The aim of this search is to find which of 9 crystals that contain bismuth has a formation energy of -0.71 eV/atom, within 0.03 eV/atom. The formation energy is calculated with LDA in CP2K for one candidate at a time. The table below lists the candidates together with their mean atomic mass, which is already known.

| candidate | structure | mean atomic mass (u) |
|---|---|---|
| Bi2SO2 | I4/mmm | 96.4 |
| ScBi2SbTe6 | R3m | 135.0 |
| BiSbTe2 | P3m1 | 146.5 |
| Bi3SbTe6 | Pm | 151.4 |
| BiSbS2 | P3m1 | 98.7 |
| BiSbSe2 | P3m1 | 122.2 |
| Bi4SbIO4 | C2/m | 114.9 |
| AlBiS3 | P3m1 | 66.4 |
| CuBiPCl | P3m1 | 84.7 |

Earlier results suggest a useful rule for crystals that contain bismuth: where the mean atomic mass is higher, the formation energy is mostly higher as well. The search followed this rule in choosing candidates.

1. The first calculation is made for BiSbS2 and gives -0.28 eV/atom.
2. This is too high, so a crystal with a lower mean atomic mass is tried next: AlBiS3, whose mean atomic mass is 66.4 u. It gives -0.71 eV/atom.

This crystal is therefore the one that was sought, found after two runs.